Using GPAW at the PBE level, we search for the biaxial strain in the (010) plane at which Si3Ge2SnC2 (Cm) attains an in-plane stress of 1.8 GPa, to within 0.2 GPa. The search is restricted to the discrete settings -1, -0.5, +0.5 and +1 %.

At -0.5 %, the first run returns -0.9 GPa.

The present value is too low. Because more stretching needs more tensile stress, the appropriate next setting is +1 %, and this yields 1.7 GPa.

As this matches 1.8 GPa within the tolerance, the procedure is complete after two runs.